## Finding the share of Si replaced by Sn at which SiC (wurtzite) reaches a target mean nearest-neighbour distance

The share of Si replaced by Sn is sought at which the mean nearest-neighbour distance of SiC (wurtzite) reaches 1.930 Å, within 0.008 Å. This is answered by calculations with PBEsol in the unnamed code. The runs are limited to 0, 33.3, 50, 83.3 and 100 %.

The starting point is 100 %. There, 2.176 Å is found. Too high a value was returned by the first run. That run had been made at an extreme setting. For this reason the remaining candidates all lie on one side, and 50 % is taken next. The result is 1.953 Å. The target is approached but not reached. A run further on, at 33.3 %, gives 1.933 Å. With this, the tolerance is met after three runs. No further runs are made.